### Finding the biaxial strain in the (100) plane that gives MgZnCl4 (C2/m) the wanted mean nearest-neighbour distance

At which biaxial strain in the (100) plane does the mean nearest-neighbour distance of MgZnCl4 (C2/m) reach 2.490 Å, within 0.002 Å? I ran PBE+D3(BJ) calculations in VASP to find out. The settings we could run are 0, +1.2, +2.4 and +3.6 %. Nothing in between was computed.

Starting point 0 %, result 2.478 Å.
Stretching a crystal usually moves its atoms apart. Given that the value is too low, +2.4 % is the sensible next setting, and it gives 2.500 Å.
A straight line through the last two runs reaches the target at about +1.3 %. The nearest available setting is +1.2 %, which gives 2.489 Å.
Good enough. The search ends here, after three runs in total.